Searching single layers for a wanted electron affinity

The question is which of 11 single layers has an electron affinity of 3.586 eV, within 0.100 eV. The electron affinity is calculated for one candidate at a time with LDA in GPAW. The crystal structures had been relaxed with rev-vdW-DF2 before these calculations.

Earlier calculations already give the band gap for every candidate. These values are collected in the following table.

```
candidate  band gap (eV)
CrSiTe3             0.38
Ge4TeSeS2           1.11
MoBr2O2             0.92
GeSnTe2             0.76
PtSnS4              1.09
As                  1.60
Sn2PbO3             2.57
PtSe2               1.25
MgCl2               5.81
Ge4TeSe3            0.99
SnPS3               1.61
```

For single layers, those whose band gap is larger have mostly had an electron affinity that is smaller, according to earlier results. That guides which candidate comes next.

1. First candidate: MgCl2, with an electron affinity of 2.607 eV.
2. Too low, so I pick Sn2PbO3, whose band gap is smaller at 2.57 eV. Its result is 2.610 eV.
3. That is too low, so the next candidate should have a smaller band gap: Ge4TeSeS2, with 1.11 eV. It gives 3.642 eV.

The search is complete after three runs, since this crystal is the one that was looked for.